# Finding the share of S replaced by Se that sets the density of SnS2 (Fd-3m)

Worked exercise: using r2SCAN in the unnamed plane-wave code, determine the share of S replaced by Se for which the density of SnS2 (Fd-3m) equals 5.2 g/cm³ to within 0.1 g/cm³. It should be borne in mind that the computations are limited to 0, 25, 62.5, 87.5 and 100 %.

The opening run is made at 0 %, and it returns 4.3 g/cm³. With the first run made at a limit of the range and its value too low, settings on only one side are left for consideration. 62.5 % is selected next. The result is 5.2 g/cm³. The value is now close enough to 5.2 g/cm³, and no further runs are needed.